This search finds the pressure that brings the lattice parameter b of Zn4TeS3 (Cm) to 3.8813 Å, with a tolerance of 0.0070 Å. All runs were done with PBE in VASP. Only the settings 0, 2, 4, 6 and 8 GPa can be used here, so any value in between has to be judged from these runs.

At 2 GPa, the result is 3.9443 Å.

At this point the result is too high. It is known that pressure usually shortens the lattice parameters. Following that, the next run uses 4 GPa, and the value there is 3.9084 Å.

The last two runs suggest, by a straight line, a setting of about 5.5 GPa. At 6 GPa, the closest available, the result is 3.8766 Å.

That result is close enough to the target, and the search ends.